The mean nearest-neighbour distance of TaNb3As2P2 (Pmm2) should come to 2.5480 Å, within 0.0005 Å. The strain along [001] under uniaxial stress that achieves this is sought with PBEsol in GPAW 26.7.0. The available settings are -1.2, 0, +1.2 and +2.4 %, and nothing in between can be run.

Run one: 0 %, giving 2.5410 Å. Because stretching a crystal usually moves its atoms apart, a value that is too low calls for a move toward +1.2 %. There the result is 2.5445 Å.

The last two results, joined by a straight line, point to about +2.4 %. At +2.4 %, the closest setting, the value is 2.5480 Å. That is within the tolerance of the target, so the search ends.